To find at which biaxial strain in the (0001) plane the mean nearest-neighbour distance of PdTeSe (P3m1) comes to 2.6209 Å, within 0.0020 Å, we ran calculations with PBE+D3(BJ) in GPAW. Only the settings -1.5, 0, +1.5 and +3 % can be used for the calculations.

The search begins at 0 %. The result is 2.6105 Å.

So far the result is too low. It is known that stretching a crystal usually moves its atoms apart, and this points to +3 % as the next setting. That run gives 2.6343 Å.

A linear estimate from the last two runs puts the target at about +1.3 %. We run the nearest available setting, +1.5 %, and get 2.6216 Å.

With this result inside the tolerance, the search for 2.6209 Å is complete after three runs.